### Finding the pressure that gives NbAl6W (P4/mmm) a target change in volume per atom

At which pressure does the change in volume per atom of NbAl6W (P4/mmm) reach -4.868 %, within 0.300 %? We answer this with r2SCAN+SOC calculations in the unnamed code. Our choice is restricted to 4, 8, 12 and 16 GPa, because these are the only settings at which a run can be done.

We begin with 16 GPa, which gives -8.707 %. The first run used a setting at one end of the range, and its value came out too low. That leaves only settings on one side, so the next run uses 8 GPa, which gives -4.828 %. Since this lies within the tolerance, we stop here. By interpolation, the setting for exactly -4.868 % is about 8.08 GPa.